Pressure as a handle on the volume per atom of BaS (rock salt)

The goal is to find the pressure at which the volume per atom for BaS (rock salt) comes to 32.71 Å³, within 0.10 Å³. I ran revTPSS calculations in VASP 6.6.1 at several settings. We can only run at 0, 1, 2 and 3 GPa, which means the closest match among those is the best we can report.

I started at 0 GPa and got 32.99 Å³. The current value is too high, and pressure lowers the volume per atom. That makes 1 GPa the sensible next step. It gave 32.27 Å³. The target of 32.71 Å³ falls between the results for 0 GPa and 1 GPa, two neighbouring settings, yet neither one is close enough. 0 GPa comes nearest at 32.99 Å³. Interpolating linearly between them puts the target at roughly 0.4 GPa.